At which share of Pd replaced by Ni does the density of Pd2B (Pnnm) come to 7.69 g/cm³, within 0.10 g/cm³? This is answered with PBEsol in VASP. Values can be obtained at 0, 12.5, 62.5, 75 and 100 %, but not in between.

The first run, at 75 %, gives 8.46 g/cm³. The value is too high. The direction is not yet known. A second run at 62.5 % gives 8.79 g/cm³.

The last step went the wrong way. The next run is at 100 %, on the other side. It gives 7.68 g/cm³. This is within the tolerance. The search ends here.